Adjusting pressure to reach a target change in volume per atom in LuNbSe6 (Pm)

Calculations at the PBE+D3(BJ) level in VASP 6.6.1 are used here to find at which pressure the change in volume per atom of LuNbSe6 (Pm) equals -7.99 %, within 0.30 %. The available settings are 1, 2, 3 and 4 GPa, and runs at settings in between are not possible.

The search begins at 3 GPa, which gives -5.64 %. The result lies above the target. To find out which way to move, a second run is made at 1 GPa, giving -2.14 %. Next, 4 GPa is chosen as the setting nearest to 4.3 GPa, where a straight line through the last two runs meets the target. It gives -7.90 %. That is close enough to -7.99 %, and the search stops after three runs.

Below, the runs described in this report are given in the order in which they were performed.

```
pressure (GPa)  change in volume (%)
3                              -5.64
1                              -2.14
4                              -7.90
```